Our goal: tune the share of Pb replaced by Sn until the formation energy of LaPb3 (Cu3Au type) comes to −0.556 eV/atom, to within 0.001 eV/atom. Each run is an LDA calculation done in CP2K. The list of possible settings is short: 0, 33.3, 66.7 and 100 %. Nothing outside that list can be run.

We begin at 33.3 %, which gives −0.550 eV/atom. The value is above the target, and one point doesn't show us the direction. A second run at 100 % gives −0.567 eV/atom.

A straight line through the two most recent points crosses the target at about 57 %. Running at the nearest setting, 66.7 %, gives −0.557 eV/atom. Close enough, so no further runs are needed.